Which biaxial strain in its plane gives MoS2 (single layer) an electron affinity of 4.360 eV? The tolerance is 0.030 eV. Runs with LDA in CP2K 2026.2 settle this. Each run must use one of the settings -1.2, 0, +1.2 and +2.4 %.

At 0 % the result is 4.155 eV. This is too low. One run does not show which way to go. A second run at -1.2 % gives 4.041 eV. By a linear estimate, the target lies near +2.2 %. The next run uses +2.4 %, which is nearest. It gives 4.571 eV. The last two runs define a straight line. It meets the target at about +1.0 %. At +1.2 %, the nearest setting, the value is 4.368 eV. The result matches the target of 4.360 eV within the tolerance. The search stops after four runs.